The target is a density of 3.767 g/cm³ ± 0.008 g/cm³ for MgTiO3 (C2/m). The biaxial strain in the (001) plane is varied and each setting is evaluated with PBEsol in VASP. Calculations are available only at the following settings: 0, +1, +2 and +3 %.

The first run, at 0 %, gives 3.834 g/cm³. The result so far is too high. Given that stretching a crystal usually lowers its density, +1 % is chosen next and yields 3.789 g/cm³.

The target is not yet reached, though the direction is correct. At +2 % the result is 3.747 g/cm³. The target of 3.767 g/cm³ falls between the results of the adjacent settings +1 % and +2 %, and neither result lies within the tolerance, so no setting qualifies. The best available is +2 %, giving 3.747 g/cm³. Interpolating linearly gives an estimate of about +1.5 %.